A volume per atom of 10.69 Å³, within 0.03 Å³, is targeted for Al5GaN6 (P31m) by varying the biaxial strain in the (11-20) plane. All runs were made in VASP 6.6.1 with PBE. The available settings are limited to -2, -1, 0, +1 and +2 %.

The first run, at 0 %, gives 10.82 Å³.

The value so far is too high. Since stretching a crystal usually gives it more volume, the next run uses -2 %, which gives 10.52 Å³.

The linear estimate based on the last two points is about -0.9 %. Since -1 % is the nearest setting that can be used, it was run next and yields 10.67 Å³.

That lies within the tolerance, and no further runs were needed.